# Search over biaxial strain in the (001) plane for a set in-plane stress of Al5Cu3Pt2 (P4/mmm)

Goal for Al5Cu3Pt2 (P4/mmm): find the biaxial strain in the (001) plane that gives an in-plane stress of 0.55 GPa, to within 0.20 GPa. Runs are done in VASP at the PBE level. We can set up runs at -1.5, -0.75, +0.75 and +1.5 % and at no other setting.

Run 1, at −1.5 %, yields −1.96 GPa.

More stretching needs more tensile stress. With the value too low, that points to +0.75 % as the next setting. Result: 0.49 GPa. Target reached, and the search ends after two runs.